Here we search among 10 crystals of the CdI2 type for one with a Fermi velocity of 4.182 ×10⁵ m/s, within 0.300 ×10⁵ m/s. Each candidate is calculated in turn with PBEsol in VASP 6.6.1.

The following table summarises what earlier calculations tell us about the mean nearest-neighbour distance of each candidate.

```
candidate  mean nearest-neighbour distance (Å)
SrSi2                                    2.650
SnTe2                                    3.030
Al2Ga                                    2.848
VMn2                                     2.411
VCo2                                     2.464
Ta2B                                     2.238
In2Ag                                    2.872
Ti2O                                     2.112
TaW2                                     2.754
IrTe2                                    2.648
```

For crystals of the CdI2 type, earlier results suggest that the Fermi velocity is mostly higher where the mean nearest-neighbour distance is larger. We let this guide the search.

For the first candidate, Ti2O, the calculation gives 3.688 ×10⁵ m/s. Too low, so we move to a larger mean nearest-neighbour distance and try Ta2B (2.238 Å). Its result is 4.050 ×10⁵ m/s. So this is the crystal in question, and no further candidates need to be checked.